**Exercise: finding a wanted density of states near the Fermi level among crystals that contain silicon**

Our target is a density of states near the Fermi level of 0.311 states/eV per atom, with a tolerance of 0.020 states/eV per atom. The candidates are 11 crystals that contain silicon. We compute their densities of states near the Fermi level one by one with revPBE in GPAW. The geometries used here come from an earlier relaxation with LDA. The following table lists the mean atomic mass of each candidate, which is known beforehand.

| candidate | mean atomic mass (u) |
|---|---|
| CoNiRuSi6 (Imm2) | 43.0 |
| Tl2PdSi2 (P-3m1) | 114.3 |
| Pd2Si (P6_3/mmc) | 80.3 |
| Si3GeSnC3 (P3m1) | 39.0 |
| Si2Ge3C (Imm2) | 47.7 |
| CoNiIrSi6 (Imm2) | 53.2 |
| Ni2Si (P6_3/mmc) | 48.5 |
| Al2PdSi2 (P-3m1) | 43.3 |
| TaVSi2 (Pmmm) | 72.0 |
| CoNiPtSi6 (Imm2) | 53.5 |
| Hf2Si (I4/mcm) | 128.4 |

For crystals that contain silicon, earlier results link the mean atomic mass to the density of states near the Fermi level. A higher mean atomic mass mostly comes with a higher density of states near the Fermi level. The search follows this trend.

A first calculation for Ni2Si yields a density of states near the Fermi level of 0.542 states/eV per atom. The last result lies above the target. We pick Si3GeSnC3, since its mean atomic mass of 39.0 u is lower. Its result is 0.133 states/eV per atom. We draw a straight line through the last two results. It reaches the target near a mean atomic mass of 43.1 u. The closest candidate left is CoNiRuSi6 (43.0 u), which gives 0.328 states/eV per atom. The result agrees with the target 0.311 states/eV per atom within the tolerance. The search ends with this crystal after three runs.